The task is to find, among 9 crystals that contain scandium, a crystal whose band gap is 3.90 eV to within 0.20 eV. The band gap is computed with PBEsol in Quantum ESPRESSO 7.5, one crystal after another.

Below is the mean atomic mass of each candidate, known before the search starts.

```
candidate	structure	mean atomic mass (u)
Sr2ScNbO6	Amm2	41
BaSc2ZrO6	P2_1/c	41
ScTiRu2	P4/mmm	74
YSc4Al2InN8	Pm	34
CsScBr2Cl	P4/mmm	75
NaScSe2O6	Pnma	32
ScRu	CsCl type	73
ScTiCu2	Pmm2	55
MgSc2ZrO6	P2_1/c	30
```

In earlier work on crystals that contain scandium, crystals with a higher mean atomic mass mostly had a smaller band gap. We rely on this trend, within crystals that contain scandium, to pick the next candidate. For CsScBr2Cl, the first crystal we calculate, the band gap is 0.00 eV. With the value too low, the next choice is NaScSe2O6, which has a lower mean atomic mass of 32 u and gives 3.81 eV. So this is the crystal we were looking for.